Determination of the share of Pb replaced by Ge at which Pb4TeSe2S (single layer) attains a specified lattice parameter a

Calculations with PBEsol, carried out in VASP, were used to determine the share of Pb replaced by Ge at which the lattice parameter a of Pb4TeSe2S (single layer) equals 4.2447 Å within 0.0200 Å. The search is restricted to the computed settings, namely 0, 25, 50, 75 and 100 %.

Starting at 50 %, the value obtained is 4.0911 Å. The value is too low, and a single point does not indicate the direction of change. A second run at 100 % gives 3.9626 Å. As the previous step increased the distance from the target, the next run is at 25 %, on the opposite side. It yields 4.2503 Å. This is within the tolerance, and the search ends here. For reference, interpolation between the runs gives about 25.9 % for exactly 4.2447 Å.